## Tuning the density of Ta (bcc) by share of Ta replaced by Ag

It is to be determined at which share of Ta replaced by Ag the density of Ta (bcc) reaches 16.526 g/cm³, within 0.200 g/cm³. This is answered by calculations with r2SCAN in VASP. Only the settings 0, 12.5, 50, 75 and 100 % are available for runs.

Starting at 75 %, the first result is 11.830 g/cm³.

This value is below the target. Since the direction of the required change cannot be inferred from a single run, a second run is made at 100 %, which gives 10.241 g/cm³.

The last two runs are joined by a straight line, which meets the target at roughly 1 %. A run at 0 %, the nearest available setting, yields 16.561 g/cm³.

The search therefore ends, the target of 16.526 g/cm³ having been reached within the tolerance after three runs.